# Minimum direct gap across crystals of space group Pmn2_1: looking for a match

Using PBE in CP2K 2026.2, I compute the minimum direct gap of one candidate after another among 10 crystals of space group Pmn2_1 until one is at 0.9 eV to within 0.1 eV. Before these runs, the structures were relaxed with PBEsol. I list the known mean atomic mass of every candidate here:

| candidate | mean atomic mass (u) |
|---|---|
| WSnO5 | 54.6 |
| OsSnO | 108.3 |
| InAlN2 | 42.5 |
| ZrTiO4 | 33.8 |
| HfSiO4 | 45.1 |
| ZrSiO4 | 30.6 |
| OsSnS | 113.7 |
| TiSiO4 | 23.3 |
| SiPbO4 | 49.9 |
| MgCdGe2O6 | 37.8 |

Previous results for crystals of space group Pmn2_1 link a higher mean atomic mass with a smaller minimum direct gap in most cases, and I choose the next candidate with that in mind. For HfSiO4, the first candidate, the result is 3.0 eV. The result is above the target, so I picked OsSnO, with a higher mean atomic mass of 108.3 u. Result: 0.3 eV. Below target. Next candidate: WSnO5, mean atomic mass 54.6 u, which is lower. It gives 1.0 eV. Close enough to 0.9 eV. This is the one.